Our goal is a minimum direct gap of 3.8 eV, within 0.3 eV, among 11 crystals of space group R32. We run HSE06@PBE in GPAW on one candidate at a time. All structures used here were first relaxed with PBEsol.

The following table gives the known mean atomic mass for each candidate.

```json
[
  {"candidate": "LiBe2BO3F2", "mean atomic mass (u)": 13.5},
  {"candidate": "KZn2BCl2O3", "mean atomic mass (u)": 33.3},
  {"candidate": "NaP2HO6", "mean atomic mass (u)": 18.2},
  {"candidate": "CdSiO3", "mean atomic mass (u)": 37.7},
  {"candidate": "KP2HO6", "mean atomic mass (u)": 19.8},
  {"candidate": "KLiBi2O6", "mean atomic mass (u)": 56.0},
  {"candidate": "LaAl2BO6", "mean atomic mass (u)": 30.0},
  {"candidate": "NaLiBi2O6", "mean atomic mass (u)": 54.4},
  {"candidate": "CsBe2BO3F2", "mean atomic mass (u)": 27.5},
  {"candidate": "BaHfAl2O6", "mean atomic mass (u)": 46.6},
  {"candidate": "ZnSiO3", "mean atomic mass (u)": 28.3}
]
```

Within crystals of space group R32, earlier results link the two properties. Crystals with a higher mean atomic mass mostly have a smaller minimum direct gap, and we pick the next candidate with this in mind. We start with ZnSiO3, which gives 5.7 eV. To bring the result down, we choose CdSiO3, whose mean atomic mass of 37.7 u is higher. Its result is 3.9 eV. This crystal meets the target of 3.8 eV within the tolerance, so we stop after two runs.